Goal: find the biaxial strain in the (0001) plane at which the band gap of HfS2 (CdI2 type) reaches 0.937 eV, within 0.010 eV. Calculations with PBE+D3(BJ) in GPAW are used to answer this. Only -2, -1, 0, +1 and +2 % are available as settings for the runs.

Run 1, at 0 %, comes out at 0.833 eV. The value lies below the target. Since one run cannot tell which direction helps, a second is made at +2 %, with 0.940 eV. This meets the tolerance. Search finished. Exactly 0.937 eV would correspond to about +1.94 %, interpolated between runs.